I want to find which of 12 crystals that contain magnesium has a minimum direct gap of 4.447 eV, within 0.100 eV. I calculate the minimum direct gap for one candidate at a time with vdW-DF in SIESTA 5.4.2.

Earlier calculations give the following mean nearest-neighbour distances for the candidates:

| candidate | structure | mean nearest-neighbour distance (Å) |
|---|---|---|
| MgO | rock salt | 2.1531 |
| MgCdSeS | P3m1 | 2.5719 |
| MgH2 | Pbcn | 1.9330 |
| MgH2 | Pnma | 1.9982 |
| Mg2C3 | Pnnm | 1.7086 |
| MgCdTe2 | P3m1 | 2.8576 |
| MgSe | rock salt | 2.8056 |
| MgTiO3 | P4mm | 1.9083 |
| MgCdS2 | P3m1 | 2.5194 |
| Mg2ZrTiO6 | Fm-3m | 2.1313 |
| MgH2 | rutile | 1.9661 |
| Mg6ZnCdO8 | C2/m | 2.1624 |

Among crystals that contain magnesium, a larger mean nearest-neighbour distance has mostly gone with a smaller minimum direct gap in earlier results, so I let that guide the choice.

I started with MgCdTe2 and got 1.266 eV.

To bring the value up I chose MgH2 (Pbcn), whose mean nearest-neighbour distance of 1.9330 Å is smaller. Its result is 4.418 eV.

Good enough: this crystal meets the target, and it took two runs.